Using r2SCAN in VASP 6.6.1, we look for the biaxial strain in the (0001) plane at which GeSn (P3m1) has a density of 5.58 g/cm³, give or take 0.02 g/cm³. The available settings are -2, -1, 0, +1 and +2 %. Calculations at any other setting cannot be requested.

The first run, at +2 %, gives 5.32 g/cm³. So far the result is too low, and stretching a crystal usually lowers its density. The search therefore moves to 0 %, on the side that corrects this, and obtains 5.50 g/cm³. A straight line through the last two runs reaches the target at about −0.9 %. The nearest setting available is −1 %, which gives 5.59 g/cm³. The result is within the tolerance, which ends the search.